## Determination of the biaxial strain in the (001) plane that gives AuCl3 (P2_1/c) a specified reflectance at 589 nm

For AuCl3 (P2_1/c), the biaxial strain in the (001) plane is sought at which the reflectance at 589 nm equals 26.54 % within a tolerance of 0.05 %. The reflectance at 589 nm is calculated with rMS-RPBEl using VASP 6.6.1. Prior to these calculations, the structures had been relaxed with r2SCAN+D3(BJ). Calculations are available only at 0, +0.75, +1.5 and +2.25 %.

Starting at +2.25 %, the calculation gives 26.06 %.

A value that is too low at the very edge of the range leaves only one direction open. Accordingly, +0.75 % is tried next, with a result of 26.52 %.

This lies within the tolerance, and no further runs are required.